Aim: find the biaxial strain in the (001) plane at which ZrO2 (P4_2/mnm) has a maximum zone-centre phonon frequency without LO shift of 736 cm⁻¹, within 2 cm⁻¹, using PET-MAD-S 1.6 in UPET. Settings are limited to 0, +1.2, +2.4 and +3.6 %.

Starting at +1.2 % gives 754 cm⁻¹. That is too high, and one run does not show which way to go, so a second run follows at +3.6 %: 724 cm⁻¹. From the last two runs, a straight line points to about +2.6 %. Running at the nearest setting, +2.4 %, gives 737 cm⁻¹. With this result inside the tolerance, the search is complete.